This search goes through 10 films with (10-10) faces looking for a surface energy of 0.551 J/m² (tolerance 0.100 J/m²). Each candidate is calculated on its own, using PET-OMat-S in UPET. For a start, here is the mean nearest-neighbour distance of each candidate from earlier calculations.

```
candidate        crystal structure    film  mean nearest-neighbour distance (Å)
Hf(10-10)                      hcp   8.2 Å                               3.0715
ReB2(10-10)               P6_3/mmc  10.1 Å                               1.9241
TaN(10-10)               NiAs type  10.1 Å                               2.1673
CoNi2Si6(10-10)              P-3m1   6.5 Å                               2.2941
Ta2NbC3(10-10)               P-3m1  11.0 Å                               2.1246
Mg2Zn(10-10)                 P-62m   9.3 Å                               2.8020
AcN(10-10)                wurtzite   3.7 Å                               2.4001
PtTe(10-10)              NiAs type  11.0 Å                               2.7868
MgTe(10-10)              NiAs type  11.0 Å                               2.9405
MgSiP2(10-10)                 R-3m   4.1 Å                               2.3954
```

Among films with (10-10) faces, a larger mean nearest-neighbour distance mostly goes with a lower surface energy in earlier results. We use that to guide the choice.

First candidate: MgTe(10-10), with a surface energy of 0.384 J/m².

Too low, so we chose Mg2Zn(10-10), with a smaller mean nearest-neighbour distance of 2.8020 Å. It gives 0.620 J/m².

This is the crystal we were looking for, found after two runs.